**Which pressure gives ZrTaCu2 (P4mm) the wanted mean nearest-neighbour distance**

The question for ZrTaCu2 (P4mm) is which pressure gives a mean nearest-neighbour distance of 2.663 Å within 0.001 Å. Runs with PBEsol in VASP settle it. The setting can take the values 0, 2, 4 and 6 GPa, and runs at intermediate settings are not possible.

The search begins at 0 GPa, which gives 2.690 Å.

Setting 2 GPa is tried next and gives 2.681 Å. The choice follows from the last result being too high, since pressure usually brings the atoms closer together.

The straight line through the last two results meets the target at roughly 6.0 GPa. Running at the nearest setting, 6 GPa, gives 2.663 Å.

The result is close enough to 2.663 Å, and no further runs are needed.